Finding the biaxial strain in the (110) plane at which MgZnGa4O8 (F-43m) reaches a target in-plane stress

The aim was to find the biaxial strain in the (110) plane that brings the in-plane stress of MgZnGa4O8 (F-43m) to −4.014 GPa, within a tolerance of 0.800 GPa, on the basis of PBE calculations carried out in VASP 6.6.1. Runs can be carried out only at -2.4, -1.2, +1.2 and +2.4 %, with no intermediate settings.

A first calculation at +1.2 % gives a value of 3.705 GPa. So far the value is too high. It is known that more stretching needs more tensile stress, and the search therefore continues with −1.2 %, for which we obtain −3.852 GPa. This value is within the tolerance, so the search ends after two runs.